# Finding the biaxial strain in the (10-10) plane that gives Mg3Cd3Te5Se (P3m1) a target mean nearest-neighbour distance

Using PBEsol in VASP 6.6.1, I searched for the biaxial strain in the (10-10) plane that gives Mg3Cd3Te5Se (P3m1) a mean nearest-neighbour distance of 2.762 Å, within 0.001 Å. The available settings are 0, +1.2, +2.4 and +3.6 %, and I have no runs between them.

My first run is at +2.4 % and yields 2.756 Å. So far the result is too low, and stretching a crystal usually moves its atoms apart. I therefore tried +3.6 % next and got 2.762 Å. This is within the tolerance, so I stopped after two runs.